The aim here is to find the biaxial strain in the (010) plane at which the strain normal to the plane of In4Ag5Sn (Cm) reaches -1.7 %, within 0.2 %. The calculations use r2SCAN in VASP 6.6.1. The settings available for the runs were -2, -1, +1 and +2 %, and no others.

Our first run is at -1 %, and it comes out at 1.3 %.

The value so far is too high. Since a crystal that is stretched in a plane usually gets thinner across it, the next setting should lie on the side that corrects this, so we try +1 %, which gives -1.0 %.

Drawing a straight line through the last two results, we expect the target at about +1.6 %. The nearest setting we can use is +2 %. It gives -1.7 %.

Since the result now agrees with the target within the tolerance, no further runs are needed.